The goal is a shortest interatomic distance of 1.961 Å for KTaO3 (cubic perovskite), with a tolerance of 0.005 Å, and the setting we vary is the isotropic strain. Each run is a PBEsol calculation in the unnamed plane-wave code. The set of possible runs is limited to -3, -2.4, -1.2, -0.6 and 0 %.

Starting at -3 %, the result is 1.933 Å.

The current value is too low. It is known that stretching the lattice lengthens the bonds. Following that, the next setting is -2.4 %, with a result of 1.945 Å.

Using a straight line through the two latest runs, we'd expect the target at about -1.60 %. We run the nearest setting, -1.2 %, and get 1.969 Å.

The search ends without a match. Settings -2.4 % and -1.2 % are neighbours, and the target of 1.961 Å lies between their results, but neither result is within the tolerance. The closer of the two is -1.2 %, at 1.969 Å. Drawing a straight line between the two results, the target would be reached at about -1.60 %.

The runs from the steps above are collected in the table below, in order.

```json
[
  {"strain (%)": -3, "shortest distance (Å)": 1.933},
  {"strain (%)": -2.4, "shortest distance (Å)": 1.945},
  {"strain (%)": -1.2, "shortest distance (Å)": 1.969}
]
```